Target: a density of 5.02 g/cm³ ± 0.02 g/cm³ for MgHgS2 (R3m). The setting varied is biaxial strain in the (0001) plane, and each run is an r2SCAN calculation in VASP. The available settings are limited to -3, -1.5, 0, +1.5 and +3 %.

Run 1 is at +3 % and gives 4.78 g/cm³. It is known that stretching a crystal usually lowers its density. As the value at this point was too low, 0 % was chosen next and returned 4.94 g/cm³. The last two runs, joined by a straight line, point to about -1.5 %. Taking the nearest available setting, -1.5 %, gives 5.02 g/cm³. As this is close enough to the target of 5.02 g/cm³, no further runs were needed.